Among 8 crystals of space group R3m that contain germanium, which one reaches a density of 3.53 g/cm³ within 0.10 g/cm³? PBEsol calculations in SIESTA 5.4.2 test one candidate at a time.

For each candidate, the mean atomic mass is already available:

```
candidate   mean atomic mass (u)
NbSi6Ge2C5                    33
Zn2CuGeO4                     41
BeGeAs2                       58
Si6GeSn                       45
Si8GeC                        31
BeGeSb2                       81
BeGeBi2                      125
Si3GeO8                       24
```

The search is guided by a trend seen in earlier results for crystals of space group R3m that contain germanium: where the mean atomic mass is higher, the density is mostly higher as well.

The first candidate is Si3GeO8, with a density of 2.16 g/cm³.

Since the value lies below the target, Si6GeSn is chosen next for its higher mean atomic mass of 45 u. It yields 3.36 g/cm³.

This is too low, so the next candidate has a higher mean atomic mass: BeGeAs2, at 58 u. It gives 4.86 g/cm³.

The search ends without a match. From the results so far and the rule that guided the search, the wanted crystal should have a mean atomic mass between 45 u and 58 u, yet no untried candidate falls in that range. The closest result was 3.36 g/cm³, for Si6GeSn.